Among 11 crystals of space group R-3, we search for one whose elastic constant C13 is 133 GPa within 4 GPa. The candidates are calculated one by one with SevenNet-l3i5, using SevenNet 0.13.0.

The table below gives the formation energy for each candidate, taken from earlier calculations.

| candidate | formation energy (eV/atom) |
|---|---|
| LiBiO3 | -1.1948 |
| CoCu5Sn6 | -0.0263 |
| NbCu2BiO6 | -1.3085 |
| Li2NbVS6 | -0.8050 |
| La3Pd2 | -0.6742 |
| La2AlRuO6 | -2.6840 |
| K2LiOs2O6 | -1.2621 |
| Li16Sb2N8O | -0.6064 |
| Al3GaO6 | -2.6465 |
| TaNbAg2O6 | -1.8712 |
| Li2NbBiS6 | -0.5824 |

In crystals of space group R-3, as earlier results show, the elastic constant C13 mostly decreases as the formation energy becomes higher. This served as our guide in the search. First we calculate La3Pd2 and obtain 41 GPa. Since the value is too low, the next choice is Al3GaO6, with a lower formation energy of -2.6465 eV/atom. Its result is 65 GPa. The result is below the target. We therefore pick La2AlRuO6, whose formation energy is lower at -2.6840 eV/atom, and obtain 132 GPa. This is the crystal we were looking for, so the search ends here.